## Locating the biaxial strain in the (0001) plane at which InBP2 (R3m) reached the desired in-plane stress

For InBP2 (R3m), the aim was to find the biaxial strain in the (0001) plane at which the in-plane stress came to −1.31 GPa, to within 0.30 GPa. This was done by calculations with PBE, using VASP. No settings other than -2, -1, +1 and +2 % could be used for the runs.

The first run, at +2 %, gave 2.70 GPa. The value obtained so far was too high. Since more stretching needs more tensile stress, the next run used −1 %, which gave −1.44 GPa. Since the value was within the tolerance, the search concluded, having required two runs in all.